### Searching crystals of space group R3 for a given formation energy

Among 16 crystals of space group R3, which one has a formation energy of -1.199 eV/atom, within 0.090 eV/atom? I find out with PBEsol calculations in VASP, one crystal at a time.

From earlier calculations I already know the volume per atom of every candidate:

| candidate | volume per atom (Å³) |
|---|---|
| LiTaNbHO6 | 9.58 |
| AlGa5Sb3As3 | 25.74 |
| Ti2CoNiO6 | 9.89 |
| Pt4Bi7Sb | 24.95 |
| Ti2GaCuS6 | 17.20 |
| TiZn2PbO6 | 11.23 |
| TaNbMoP3 | 15.05 |
| KHgAs3O6 | 19.30 |
| Li2WSnO6 | 10.44 |
| Li2ZrMoO6 | 10.66 |
| SrHfC3N6 | 15.93 |
| Al4Pt3Rh | 14.24 |
| Li2NbAsO6 | 10.29 |
| SrTiFe2O6 | 11.03 |
| MgSc2HfO6 | 11.46 |
| MgCdWGeO6 | 12.32 |

To pick candidates, I rely on what earlier results show for crystals of space group R3: those with a larger volume per atom mostly have a higher formation energy. The first candidate is AlGa5Sb3As3, and its formation energy comes out as -0.172 eV/atom. This is too high, so I take a crystal with a smaller volume per atom next: KHgAs3O6, whose volume per atom is 19.30 Å³. It gives -1.173 eV/atom. This is the crystal I was looking for, so the search ends after two runs.